Ta2ZnO6 (C2/m): setting the lattice parameter b by changing the pressure

At which pressure does the lattice parameter b of Ta2ZnO6 (C2/m) reach 3.7719 Å, within 0.0070 Å? Calculations with CHGNet 0.3.0+D3(BJ) in the chgnet package answer this. Only the values 0, 5, 10, 15 and 20 GPa can be sampled in the calculations.

We start at 0 GPa. The result is 3.8167 Å.

The value so far is too high. We know that pressure usually shortens the lattice parameters. The next run therefore used 10 GPa. It gave 3.7380 Å.

A linear estimate from the last two runs puts the target near 5.7 GPa. The closest setting is 5 GPa. It gives 3.7688 Å.

The value is within the tolerance. No further runs are needed. The search took three runs.